We search 9 single layers for an electron affinity of 3.366 eV, within 0.040 eV, calculating one candidate at a time with PW91 in VASP. The geometries were taken from an earlier relaxation with PBEsol, a method different from the one used here.

The following table gives the band gap of every candidate, as found in earlier calculations.

| candidate | band gap (eV) |
|---|---|
| In12TeSe10S | 1.7 |
| Mo3Te2Se4 | 1.4 |
| ZnGeI4 | 1.6 |
| CdGeI4 | 2.0 |
| Al4Ga2Se5S | 2.2 |
| AlClO | 5.9 |
| HgGeI4 | 1.0 |
| MoTe2 | 1.2 |
| MgGeI4 | 2.5 |

Since earlier results for single layers show that a larger band gap mostly comes with a smaller electron affinity, we choose the next candidate with this in mind. Beginning with Al4Ga2Se5S, we find an electron affinity of 3.813 eV. The result is too high, so we pick MgGeI4, which has a larger band gap of 2.5 eV. Its calculation gives 3.348 eV. This crystal satisfies the target of 3.366 eV, which ends the search.